The question here is at which biaxial strain in the (001) plane the in-plane stress of P3N5 (Imm2) reaches −13.992 GPa, within 1.000 GPa. It is answered with PET-OMat-S calculations in UPET. For this question the available runs cover -2.4, -1.2, +1.2 and +2.4 % only.

The search begins at +1.2 %, where the result is 6.338 GPa.

Given that more stretching needs more tensile stress, a result that is too high calls for a move toward −2.4 %. The run there gives −13.623 GPa.

The value is close enough to the target of −13.992 GPa, which ends the search after two runs.